The static permittivity of MgZnO2 (R-3m) as a function of biaxial strain in the (0001) plane: work so far

We want to find the biaxial strain in the (0001) plane at which the static permittivity of MgZnO2 (R-3m) comes to 15.73, to within 0.10, using PBE calculations in VASP. Only the settings -2.4, -1.6, -0.8 and 0 % are available for runs.

The first run, at -1.6 %, gives 16.42.

This is too high. A single run says nothing about which way the value moves, so we tried -2.4 % as well and got 15.69.

This lies close enough to the target value of 15.73, so no further runs are needed.

For exactly 15.73, interpolation between the runs gives a setting of about -2.356 %.